To find which of 11 crystals of two elements reaches a Debye temperature of 328.1 K within 20.0 K, the Debye temperature is calculated for one candidate after another with PBE in VASP 6.6.1. Earlier calculations give the volume per atom of each candidate:

\begin{tabular}{lr}
\hline
candidate & volume per atom (Å³) \\
\hline
PdS (wurtzite) & 19.542 \\
GaN (rock salt) & 9.754 \\
YHg (CsCl type) & 25.880 \\
InBi (zinc blende) & 40.263 \\
ZnTe (zinc blende) & 29.511 \\
GaAs (zinc blende) & 23.767 \\
LaBi (rock salt) & 36.857 \\
Al2O3 (R-3c) & 8.755 \\
PtSi (Pnma) & 15.368 \\
RuP2 (Pnnm) & 14.690 \\
NbMo2 (Fmmm) & 16.462 \\
\hline
\end{tabular}

In earlier results for crystals of two elements, the Debye temperature is mostly lower when the volume per atom is larger. This is used to choose the next candidate.

The search starts with ZnTe, which gives 217.1 K.

The result falls short of the target. Next is a crystal with a smaller volume per atom, GaAs (23.767 Å³), which gives 324.7 K.

This crystal meets the criterion, so no further candidates are checked.